# Finding a crystal with a given density among crystals that contain fluorine

The question here is which of 9 crystals that contain fluorine has a density of 4.11 g/cm³, within 0.08 g/cm³. The density is calculated with r2SCAN+D3(BJ) in the unnamed plane-wave code, one candidate at a time.

Each candidate's mean atomic mass is known in advance and appears in the table below.

```
candidate         mean atomic mass (u)
Li2SiF6 (P321)                    17.3
Li6SiSn2F18 (P3)                  24.0
Li6Si2SnF18 (P3)                  20.7
H2C11OF4 (P-1)                    12.6
CF4 (C2/c)                        17.6
Li2HfF6 (P-31m)                   34.0
Li2SnF6 (P321)                    27.4
NbF4 (I4/mmm)                     33.8
Li2NbF6 (P-31m)                   24.5
```

We rely on a trend seen in earlier results for crystals that contain fluorine. Those with a higher mean atomic mass mostly have a higher density.

For the first candidate, Li2HfF6, the density comes out as 5.28 g/cm³. The value is too high, which points to a lower mean atomic mass. The next choice, Li2NbF6 at 24.5 u, yields 3.87 g/cm³. The last two results, joined by a straight line, suggest a mean atomic mass of about 26.1 u. Among those left, Li2SnF6 (27.4 u) is closest. The result is 4.11 g/cm³. So this is the crystal that was looked for, and no further candidates need to be checked.